Searching among crystals of three elements for a given effective hole mass

Which of 10 crystals of three elements has an effective hole mass of 1.42 mₑ, within 0.04 mₑ? The effective hole mass is calculated with PBEsol in ABINIT 10.8.3, one candidate at a time. Earlier calculations give the band gap of each candidate:

| candidate | band gap (eV) |
|---|---|
| CdZnS2 (R3m) | 1.252 |
| MgZnSe2 (Cm) | 1.756 |
| Cu2AgI3 (I-4m2) | 0.987 |
| NaCu3O2 (R-3m) | 1.261 |
| ScNbO4 (P-4m2) | 1.858 |
| Al4As3P (P-43m) | 1.227 |
| InAlSb2 (P-4m2) | 0.479 |
| SnSiO4 (P2_1/c) | 2.054 |
| Al5Sb3As2 (I-4m2) | 0.716 |
| CaLiH3 (cubic perovskite) | 1.058 |

The choice is guided by earlier results for crystals of three elements: where the band gap is larger, the effective hole mass is mostly larger as well.

Calculated first, CdZnS2 gives 0.33 mₑ. The value is too low, so SnSiO4 is tried next for its larger band gap of 2.054 eV. It gives 1.44 mₑ. The search therefore ends here with the crystal sought.